**Which of the crystals of space group Imm2 that contain oxygen meets the bulk modulus requirement**

Among 10 crystals of space group Imm2 that contain oxygen, we look for one whose bulk modulus equals 75 GPa within 7 GPa. MACE calculates the bulk modulus at the MACE-MPA-0 level for one candidate at a time.

For each candidate, the volume per atom is known from earlier calculations and appears in the following table.

```
candidate	volume per atom (Å³)
NbRhIr2O8	11.42
MgZn4O5	12.37
NbIrRu2O8	11.34
Ge2N2O	14.12
La2Tl2Sb2O	29.00
CdCu3Sn2O8	12.74
Zn6CuO7	12.38
MgZnAl2Ga2O8	10.26
Na2La2Sb2O	27.49
Mg2Cd2SiGeO8	11.40
```

The choice draws on earlier results for crystals of space group Imm2 that contain oxygen: where the volume per atom is larger, the bulk modulus is mostly lower.

First, MgZn4O5 yields 127 GPa. That is too high, so the next candidate has a larger volume per atom: CdCu3Sn2O8, at 12.74 Å³. It gives 105 GPa. Too high. The next choice is Ge2N2O, with a larger volume per atom of 14.12 Å³, and it returns 75 GPa. This crystal meets the target of 75 GPa, so the search ends after three runs.